Among 15 crystals that contain zinc, we want one with a formation energy of -0.455 eV/atom, give or take 0.050 eV/atom. The calculations use PBE in GPAW 26.7.0 and treat one candidate per run.

The table below lists the mean nearest-neighbour distance of every candidate, as known from earlier calculations.

| candidate | structure | mean nearest-neighbour distance (Å) |
|---|---|---|
| Mg2Zn | R32 | 2.98 |
| Mn2ZnPd | P4/mmm | 2.66 |
| MgZn2CuO4 | P-42m | 1.99 |
| Ca2ZnGe | Fmmm | 2.96 |
| Cs2Zn3SN2 | P6/mmm | 2.48 |
| Zn3GeTeSe2S | Pm | 2.48 |
| ZnCdSnO4 | Pmc2_1 | 2.02 |
| ZnCd2Ag4Pd | R-3m | 2.80 |
| Zn4TeSeS2 | P3m1 | 2.41 |
| ZnCdSeS | Pmm2 | 2.46 |
| HgZnTe2 | P6_3mc | 2.72 |
| ZnCdO2 | R3m | 2.04 |
| Zn4NiCu | P6/mmm | 2.48 |
| ZrTiZn2O6 | C2/m | 1.96 |
| ZnHgPb6Te8 | P2/m | 2.95 |

To choose the next candidate, the workflow relies on earlier results for crystals that contain zinc: in these, a larger mean nearest-neighbour distance mostly comes with a higher formation energy.

First up is ZnCd2Ag4Pd, with a result of -0.080 eV/atom. Too high, so we choose a smaller mean nearest-neighbour distance. The next candidate is Mn2ZnPd (2.66 Å), which gives -0.030 eV/atom. The result for Mn2ZnPd moved away from the target, against the rule of thumb, so the mean nearest-neighbour distance is not all that counts. The search goes on. Since the value is too high, we pick ZnCdSeS, whose mean nearest-neighbour distance is smaller at 2.46 Å. The calculation gives -0.685 eV/atom. Since the value is too low, we pick Zn3GeTeSe2S, whose mean nearest-neighbour distance is larger at 2.48 Å. The calculation gives -0.470 eV/atom. Since this matches -0.455 eV/atom within the tolerance, the search ends with this crystal.